## Minimum optical phonon frequency as a selection criterion for crystals that contain gallium

Among 11 crystals that contain gallium, the one with a minimum optical phonon frequency of 85.58 cm⁻¹, within 3.00 cm⁻¹, is sought. The minimum optical phonon frequency is calculated with PET-OMat-S in UPET for one candidate at a time.

Earlier calculations provide the volume per atom for each candidate. These values are collected below.

| candidate | structure | volume per atom (Å³) |
|---|---|---|
| AlGa2As2N | Imm2 | 18.686 |
| Sc3Ga5N8 | P3m1 | 12.870 |
| HfCrGa4 | Pmmm | 16.666 |
| Ga2In2AsP3 | Cm | 24.253 |
| AlGaInSb3 | Imm2 | 32.178 |
| Mn6GaBi | P-6m2 | 13.742 |
| GaB2SbN2 | P3m1 | 11.971 |
| Mn3Ga | Pm-3n | 11.623 |
| GaIn2Sb3 | P3m1 | 34.418 |
| Ga3AlN4 | P3m1 | 11.469 |
| ScGa5N6 | P-4m2 | 12.231 |

Candidates are selected using a trend found in earlier results for crystals that contain gallium: those with a larger volume per atom mostly have a lower minimum optical phonon frequency.

The first candidate is Sc3Ga5N8, for which a minimum optical phonon frequency of 45.82 cm⁻¹ is obtained.

A smaller volume per atom is sought in the next candidate because the last result lies below the target. This leads to Ga3AlN4, with 11.469 Å³, which gives 109.61 cm⁻¹.

A linear estimate from the last two results places the target near a volume per atom of 11.997 Å³. The closest remaining candidate is GaB2SbN2, at 11.971 Å³, which yields 101.06 cm⁻¹.

This result is above the target, so a crystal with a larger volume per atom is taken next: ScGa5N6, whose volume per atom is 12.231 Å³. It gives 86.50 cm⁻¹.

The search ends here, since this crystal reaches the target of 85.58 cm⁻¹ within the tolerance after four runs.